For LaYAl2O6 (R32), the aim is a volume per atom of 10.996 Å³, within 0.040 Å³. The question is what biaxial strain in the (0001) plane gets there, and PBE calculations in VASP 6.6.1 answer it. The search is confined to -2.4, -1.2, 0, +1.2 and +2.4 %, as these are the only settings at which runs can be made.

The first run, at 0 %, gives 10.792 Å³. The result so far is too low, and physics points the way: stretching a crystal usually gives it more volume. Moving accordingly to +2.4 % gives 11.195 Å³. A linear estimate puts the target at about +1.2 %. With +1.2 % as the closest available setting, the calculation returns 10.992 Å³. This lands close enough to the target of 10.996 Å³, and the search stops there.